My aim in this section is to find the biaxial strain in the (001) plane at which Li3Ag (Fm-3m) attains a volume per atom of 16.88 Å³, to within 0.01 Å³. The calculations were done with r2SCAN, using GPAW 26.7.0. Calculations are available only at the following settings: 0, +0.8, +1.6 and +2.4 %.

At +1.6 %, the starting point, the result is 16.93 Å³. The value so far is too high. Since stretching a crystal usually gives it more volume, I move to 0 %, which gives 16.83 Å³.

Drawing a straight line through the two most recent points, I expect the target at about +0.80 %. The nearest setting I can use is +0.8 %, giving 16.88 Å³. This lies within the tolerance of the target, so I end the search here, after three runs.